Which thickness of a film with (001) faces gives SiO2 (rutile) an ionisation energy of 7.189 eV, within 0.020 eV, is the question here, and calculations with r2SCAN+rVV10 in VASP settle it. All calculations start from structures that r2SCAN had already relaxed. Runs are available at 4, 6.7, 9.4 and 12.1 Å and at no other settings.

We begin at 9.4 Å and obtain 7.039 eV. We need a second point to find the direction, as the result is too low. At 4 Å, the calculation yields 7.271 eV. The results at 4 Å and 9.4 Å fall on either side of the target. A run at 6.7 Å, in between, gives 7.177 eV. This meets the target of 7.189 eV within the tolerance, so no further runs are needed.

The next table sets out each of these runs in the order in which they were performed.

| thickness (Å) | ionisation energy (eV) |
|---|---|
| 9.4 | 7.039 |
| 4 | 7.271 |
| 6.7 | 7.177 |